Among 10 crystals that contain aluminium, one with a volume per atom of 28.8 Å³ is sought. The tolerance is 0.6 Å³. Calculations run one by one with VASP and BLYP+D4.

The table gives the known mean atomic mass for every candidate.

| candidate | structure | mean atomic mass (u) |
|---|---|---|
| AlN | rock salt | 20.49 |
| AlFe | CsCl type | 41.41 |
| ScAl3 | Cu3Au type | 31.48 |
| AlSn | WC type | 72.85 |
| AlNi | CsCl type | 42.84 |
| AlRu | CsCl type | 64.03 |
| Al2O3 | P-3m1 | 20.39 |
| Al2O3 | P-6m2 | 20.39 |
| AlHg | zinc blende | 113.79 |
| YbAl3 | Cu3Au type | 63.50 |

Among crystals that contain aluminium, a higher mean atomic mass mostly goes with a larger volume per atom. This rule comes from earlier results. It is used to pick the next candidate.

First, AlNi is calculated. It gives 11.6 Å³. The value is too low. The search moves to a higher mean atomic mass. For AlSn, with 72.85 u, the result is 25.0 Å³. A result that is too low calls for a higher mean atomic mass. The candidate AlHg has 113.79 u. It yields 28.4 Å³. The crystal matches the target within the tolerance. No further candidates are needed.